The aim of this part of the work was to locate the share of C replaced by Si for which the lattice parameter a of C (diamond) equals 4.387 Å within a tolerance of 0.090 Å. The calculations were carried out with Tersoff in LAMMPS. Since runs are possible only at 0, 12.5, 50, 87.5 and 100 %, the answer is restricted to these values.

We began at 87.5 %, where the calculation yields 5.133 Å.

As this exceeds the target and the direction of the dependence was not yet known, we made a second run at 12.5 % and obtained 3.777 Å.

From a linear estimate through the previous two runs, the target should lie at about 46 %. The closest setting that can be used is 50 %, and it gives 4.359 Å.

The result is thus within the tolerance, and the search concluded after three runs in total.